This page tracks a search through 13 crystals of two elements for a Debye temperature of 430.6 K within 5.0 K, with each candidate calculated separately in LAMMPS at the Tersoff level. The mean atomic mass is already known for every candidate and is listed below.

| candidate | mean atomic mass (u) |
|---|---|
| Si9Ge (R3m) | 32.54 |
| ZnO (zinc blende) | 40.69 |
| Si7Ge3 (Cm) | 41.45 |
| Si5Ge7 (Cm) | 54.07 |
| SiGe (Imm2) | 50.36 |
| Si13Ge (R3m) | 31.27 |
| ZnO (wurtzite) | 40.69 |
| Si3Ge5 (P-43m) | 55.93 |
| Si13Ge (Cm) | 31.27 |
| SiGe7 (P-43m) | 67.06 |
| Si7Ge (P-43m) | 33.65 |
| SiC (zinc blende) | 20.05 |
| Si3Ge (P-4m2) | 39.22 |

Since earlier results for crystals of two elements show that those with a higher mean atomic mass mostly have a lower Debye temperature, we let the mean atomic mass guide which candidate comes next. Starting with Si9Ge, the Debye temperature is 539.9 K. That is too high, so a crystal with a higher mean atomic mass is next: Si3Ge, whose mean atomic mass is 39.22 u. It gives 499.8 K. A linear estimate based on the last two results points to a mean atomic mass of about 50.75 u. Among the candidates still open, SiGe (50.36 u) is nearest, giving 447.9 K. Drawing a straight line through the two latest results suggests a mean atomic mass of roughly 54.07 u. The closest remaining crystal is Si5Ge7, at 54.07 u, which yields 435.5 K. That matches the target of 430.6 K closely enough, and this crystal is the one the search was after.